A maximum zone-centre phonon frequency without LO shift target and a screen of crystals of space group Cm

The question is which of 8 crystals of space group Cm has a maximum zone-centre phonon frequency without LO shift of 292.0 cm⁻¹, within 10.0 cm⁻¹. The maximum zone-centre phonon frequency without LO shift is calculated with PBEsol in CP2K, one candidate at a time. Earlier calculations give the volume per atom of every candidate, listed below.

```
candidate	volume per atom (Å³)
Ge3Pb	28.09
GeSn3Pb4	38.37
V4GeSn3	19.67
NbWAsP3	15.73
Sc2AlGaS5O	18.26
Lu2AlGaS5O	19.46
Nb2AsP3	16.47
SnPb3TeSe3	30.36
```

The choice is guided by a trend seen in earlier results for crystals of space group Cm: a larger volume per atom mostly goes with a lower maximum zone-centre phonon frequency without LO shift.

For NbWAsP3, the first candidate, the calculation gives 416.4 cm⁻¹. With the last result too high, V4GeSn3 follows (volume per atom 19.67 Å³, which is larger), and it gives 292.1 cm⁻¹. It falls within the tolerance, so the crystal has been found.